For Zr4Al2SbP (Pm), the biaxial strain in the (001) plane is varied until the density comes within 0.020 g/cm³ of 6.067 g/cm³, with each setting calculated in VASP at the PBEsol level. Calculations can be performed only at -1.5, 0, +1.5 and +3 %.

Starting at 0 %, the first result is 6.208 g/cm³. The value obtained so far is too high. Since stretching a crystal usually lowers its density, the next run is made with +3 %, which gives 6.030 g/cm³. The target is enclosed by the runs at 0 % and +3 %. A setting between them, +1.5 %, is therefore chosen, and 6.121 g/cm³ is obtained. A setting within the tolerance is not found. The results for the adjacent settings +1.5 % and +3 % lie on either side of the target of 6.067 g/cm³, each outside the tolerance. Of the two, +3 % is closer, at 6.030 g/cm³. The target is estimated to be reached at about +2.4 % by a straight line between them.